The question here is which pressure gives SiBr4 (P2_1/c) a lattice parameter c of 9.76 Å, within 0.02 Å. We calculate the lattice parameter c with rev-vdW-DF2, using VASP 6.6.1. We can only run the calculations at 0, 0.5, 1 and 1.5 GPa.

At 0 GPa, our first run yields 10.09 Å. So far the result is too high. We know that pressure usually shortens the lattice parameters. This points to 1 GPa, which yields 9.76 Å. This meets the target of 9.76 Å within the tolerance, and the search finishes after two runs.